The goal is the biaxial strain in the (001) plane that brings the mean nearest-neighbour distance of Al2In4PN5 (Cm) to 2.078 Å, within 0.002 Å. We calculate with PET-OMAD-S in UPET 0.3.1. A run is possible at 0, +1.2, +2.4 and +3.6 %, and at no setting in between or beyond.

The search begins at +2.4 %, which gives 2.089 Å. The current value is too high, and stretching a crystal usually moves its atoms apart. The search therefore continues with 0 %, where it finds 2.069 Å.

A straight line through the two latest runs hits the target at roughly +1.1 %. At +1.2 %, the nearest available setting, the result is 2.079 Å. This value falls within the tolerance of the target, so the search ends here after three runs.